rev-vdW-DF2 calculations in Quantum ESPRESSO are used to find the biaxial strain in the (100) plane at which GeS (Pnma) has a minimum direct gap of 1.488 eV, to within 0.010 eV. Only the settings 0, +1, +2 and +3 % are open for runs.

The first run, at 0 %, gives 1.128 eV. First run at an extreme setting: the value is too low. All remaining settings lie on one side of it. Next is +2 %, with a result of 1.491 eV.

This meets the target within the tolerance, and no further runs are needed. Exactly 1.488 eV corresponds to about +1.98 %, by interpolation.